Finding the strain along a shortest lattice vector under uniaxial stress at which AlBN2 (single layer) reaches a target minimum direct gap

This search targets a minimum direct gap of 3.551 eV (within 0.020 eV) for AlBN2 (single layer) by varying the strain along a shortest lattice vector under uniaxial stress. All runs use PBEsol in Quantum ESPRESSO 7.5. Calculations were feasible at 0, +1.5, +3 and +6 % and at no other setting.

I start at 0 % and obtain 3.353 eV.
I began at an extreme of the setting range and obtained a value below the target. That left settings on one side only, and I continued with +1.5 %, which yielded 3.548 eV.
This is close enough to 3.551 eV to meet the tolerance, and I stopped there.